### Target effective electron mass in crystals that contain bromine

Goal: find, among 14 crystals that contain bromine, a crystal whose effective electron mass is within 0.02 mₑ of 0.52 mₑ. The effective electron mass of each candidate is calculated separately with PBE in VASP. Values of band gap from earlier calculations are available for all candidates and are shown in the following table.

```
candidate            structure  band gap (eV)
CsCuAuBr3                 Ama2            1.0
SrHBr                   P4/nmm            3.8
K2CuBr2Cl                 P3m1            1.3
KHgBr3                     R3c            0.4
CsSnIBrCl               P4/mmm            0.4
CsSnBr2Cl               P4/mmm            0.7
Cs2Sn2Br3Cl3              Amm2            1.1
K3PBr6                   Fm-3m            2.5
CsCaBr3       cubic perovskite            4.4
NaAg4Br5                  C2/m            1.1
Mg2AsBr                   R-3m            0.7
K2CuBiBr6                Fm-3m            0.6
Mg8As4BrCl3               R-3m            0.7
Cu6Br5Cl                  P31m            0.5
```

Among crystals that contain bromine, a larger band gap has mostly gone with a larger effective electron mass in earlier results, and the search uses this as a guide.

First, Cu6Br5Cl is calculated. Its effective electron mass is 0.15 mₑ.

That is too low, so a crystal with a larger band gap comes next: SrHBr, with a band gap of 3.8 eV. It gives 0.56 mₑ.

The result exceeds the target. Moving to a smaller band gap, we take K3PBr6 (2.5 eV), which gives 0.51 mₑ.

The search therefore ends: this is the crystal sought.